Which of 11 crystals of three elements has a volume per atom of 23.326 Å³, within 0.600 Å³? The volume per atom is calculated for one candidate at a time, with PBEsol in VASP.

We already have the mean atomic mass for all candidates:

```
candidate,structure,mean atomic mass (u)
LaGaCd,P-6m2,107.0
Y4N3F3,C2,45.5
Hg2SbI,P3m1,162.5
Y2CO,R-3m,51.5
TaSiC2,P-4m2,58.3
Cr2Mo2C3,C2/m,47.4
Sr3PN,Pm-3m,61.6
Li2CuBr3,P-3m1,52.9
MgNi4S6,R-3,41.0
KVSe2,R3m,62.0
FeCo3Ni,Cm,58.3
```

The choice is guided by earlier results. In crystals of three elements, a higher mean atomic mass mostly comes with a larger volume per atom. The search begins with MgNi4S6. It gives 14.203 Å³. The value is below the target. Next is LaGaCd, with a higher mean atomic mass of 107.0 u. It gives 24.406 Å³. Too high. We move to a lower mean atomic mass and pick KVSe2 (62.0 u). The result is 22.934 Å³. This is within the tolerance. It is the crystal we were looking for.